### Tuning the lattice parameter c of BiFeO3 (R3c) by pressure

For BiFeO3 (R3c), the pressure is varied until the lattice parameter c is within 0.02 Å of 14.02 Å. The runs use PBE in GPAW 26.7.0. Results can be obtained for 0, 1.5, 3, 4.5 and 6 GPa, and for no setting in between or beyond.

At 1.5 GPa, the first calculation gives 13.91 Å.

So far the result is too low. It is known that pressure usually shortens the lattice parameters. This points to 0 GPa as the next setting, and it gives 14.03 Å.

This is within the tolerance, and the search ends here.